**Finding a target defect formation energy among point defects in crystals that contain aluminium**

Which of these 10 point defects in crystals that contain aluminium reaches a defect formation energy of 1.259 eV, to within 0.300 eV? Candidates were calculated one by one, LDA in VASP 6.6.1. The table lists the outward shift of the neighbours for each candidate, from previous calculations.

| candidate | crystal structure | defect | mean outward shift of neighbours (Å) |
|---|---|---|---|
| Al2CoCu | P4/mmm | Cu-on-Al antisite, cell of 32 atoms | 0.0 |
| AlGa4InN6 | Cm | Ga vacancy (site 3 of 4), cell of 35 atoms | 0.3 |
| Al3In2As3P2 | R3m | As-on-In antisite (next to 3 As and 1 P), cell of 30 atoms | 0.0 |
| Al2InN3 | Cm | N vacancy (site 3 of 6), cell of 35 atoms | 0.0 |
| Al3CoAu | P3m1 | Al vacancy (11-fold site), cell of 29 atoms | −0.1 |
| AlGaInAs3 | Pmm2 | In vacancy (site 1 of 2), cell of 23 atoms | −0.3 |
| GaAlSb2 | P3m1 | Ga-on-Sb antisite (site 6 of 6), cell of 36 atoms | −0.2 |
| Al2AsP | P3m1 | Al vacancy (next to 1 As and 3 P), cell of 31 atoms | 0.0 |
| Al3Rh2Ir | Cmmm | Rh-on-Al antisite (next to 2 Ir and 6 Rh), cell of 24 atoms | 0.1 |
| Ga3AlN4 | P3m1 | Ga vacancy (site 2 of 3), cell of 31 atoms | 0.2 |

Earlier results for point defects in crystals that contain aluminium show that those with a larger outward shift of the neighbours mostly have a higher defect formation energy. That guides the choice here.

Starting with the Al vacancy in Al2AsP, the defect formation energy comes out as 4.796 eV. Since the value is too high, a smaller outward shift of the neighbours is needed. The Ga-on-Sb antisite in GaAlSb2, with −0.2 Å, gives 1.170 eV. This crystal meets the target within the tolerance. Total: two runs.